The biaxial strain in the (001) plane at which the volume per atom of Si3GeC4 (Pmm2) reaches 11.11 Å³, within 0.03 Å³, is sought. It is determined by calculations with r2SCAN+rVV10 in VASP. The available settings are restricted to -3, -2, -1 and 0 %.

The first run, at 0 %, gives 11.35 Å³. A value that is too high has been obtained up to this point. Given that stretching a crystal usually gives it more volume, the next run is made at -2 %. The result is 10.90 Å³. A straight line through the last two runs reaches the target at about -1.1 %. The nearest available setting, -1 %, gives 11.11 Å³. Agreement with the target within the tolerance is reached, and the search is closed, three runs having been made.